## Tuning the density of Si6SnC7 (R3m) by pressure

For Si6SnC7 (R3m), the pressure that gives a density of 3.848 g/cm³, within 0.007 g/cm³, is sought with GFN1-xTB calculations in tblite. The search is limited to runs at 0, 2, 4 and 8 GPa.

A first calculation at 0 GPa yields 3.813 g/cm³. So far the result is too low, and pressure raises the density. The search therefore moves to 4 GPa: 3.886 g/cm³. On a straight line through the last two points, the target lies at about 1.9 GPa. A run at the nearest setting, 2 GPa, gives 3.850 g/cm³. The run at 2 GPa lands within tolerance: 3.850 g/cm³. Total: three runs.